### Which of the titanium vacancies has the wanted defect formation energy

Target: a defect formation energy of 15.5 eV, give or take 0.5 eV. Candidates: 15 titanium vacancies. Method: PBE in VASP, one crystal per run. For every candidate, the outward shift of the neighbours is available from earlier calculations. They are listed below.

```
candidate    crystal structure                                                                  defect  mean outward shift of neighbours (Å)
TiAlCu                    P3m1                                            Ti vacancy, cell of 26 atoms                                  0.00
Ti2NbCN2                  P3m1                              Ti vacancy (next to 6 N), cell of 23 atoms                                  0.08
Sr3Ti2O7                I4/mmm                                            Ti vacancy, cell of 23 atoms                                  0.10
HfTiSi4                   P2/c                                            Ti vacancy, cell of 23 atoms                                 -0.04
TiMo3N4                  P-6m2  Ti vacancy, +1.5% biaxial strain in the (0001) plane, cell of 31 atoms                                  0.09
Li4TiO4                   Cmcm                                            Ti vacancy, cell of 35 atoms                                  0.34
Ti2Ag                   I4/mmm                                            Ti vacancy, cell of 26 atoms                                 -0.02
LiTi2O4                 spinel                                            Ti vacancy, cell of 27 atoms                                  0.19
Ti2BrN2Cl                    –                       Ti vacancy (site 2 of 2), sheet, cell of 23 atoms                                  0.09
BaSrTi2O6                 P4mm                              Ti vacancy (5-fold site), cell of 29 atoms                                  0.16
TiAl5CoMo               P4/mmm                                            Ti vacancy, cell of 31 atoms                                 -0.03
Ti3TaSi2Ge2               Pmmm                              Ti vacancy (site 1 of 3), cell of 31 atoms                                 -0.03
HfTiS4                      Pc                                            Ti vacancy, cell of 23 atoms                                  0.20
ZrHfTiN3                  P3m1                                            Ti vacancy, cell of 23 atoms                                  0.09
SrTiO3                    Amm2                                            Ti vacancy, cell of 29 atoms                                  0.12
```

For titanium vacancies, earlier results point one way: a larger outward shift of the neighbours mostly comes with a higher defect formation energy. The choice of candidate follows this.

The first crystal calculated is the Ti vacancy in TiAl5CoMo. Result: 2.2 eV. Too low. So next a crystal with a larger outward shift of the neighbours: the Ti vacancy in HfTiS4, whose outward shift of the neighbours is 0.20 Å. It gives 5.9 eV. Too low, so we go to a larger outward shift of the neighbours: the Ti vacancy in Li4TiO4 (0.34 Å), which gives 15.3 eV. That fits, so the search stops with this crystal after three runs.